**Ga3AlAs4 (Pmm2): the biaxial strain in the (100) plane required for a given density**

It was to be found at which biaxial strain in the (100) plane the density of Ga3AlAs4 (Pmm2) comes to 4.694 g/cm³, within 0.010 g/cm³. For this, calculations were run with PBEsol in GPAW. Runs can only be carried out at the following settings: -2, -1, 0, +1 and +2 %.

At -1 %, the first run gave 4.900 g/cm³. It is known that stretching a crystal usually lowers its density. With the current value too high, the search was therefore moved to 0 %, where 4.833 g/cm³ was found. A linear estimate from the last two runs puts the target at about +2.1 %, so the nearest setting available, +2 %, was used next. It gave 4.696 g/cm³. With this result the target of 4.694 g/cm³ is reached within the tolerance, and the search was ended after three runs.